Search among crystals of space group I-42d for a given band gap

Which of 11 crystals of space group I-42d has a band gap of 2.093 eV within 0.100 eV? Band gap is calculated one candidate at a time with r2SCAN in GPAW.

Known mean atomic mass of each candidate:

| candidate | mean atomic mass (u) |
|---|---|
| NaInO2 | 42 |
| BeSiAs2 | 47 |
| CdSnAs2 | 95 |
| AlAuTe2 | 120 |
| NaAlSe2 | 52 |
| GaAgSe2 | 84 |
| GaAgTe2 | 108 |
| ZnSiAs2 | 61 |
| LiInTe2 | 94 |
| CdSiAs2 | 73 |
| GeO2 | 35 |

In earlier results for crystals of space group I-42d, mean atomic masses and band gaps mostly move in opposite directions: a higher mean atomic mass usually means a smaller band gap. This guides the choice. First candidate: BeSiAs2, 1.335 eV. Below the target, so a lower mean atomic mass is tried next. GeO2, at 35 u, gives 4.446 eV. The last two results, joined linearly, point to a mean atomic mass of about 44 u. Of those left, NaInO2 is closest (42 u). Result 1.905 eV. The results and the search rule point to a mean atomic mass between 35 u and 42 u. No untried candidate falls inside that range, so the search stops here. The closest was NaInO2, at 1.905 eV.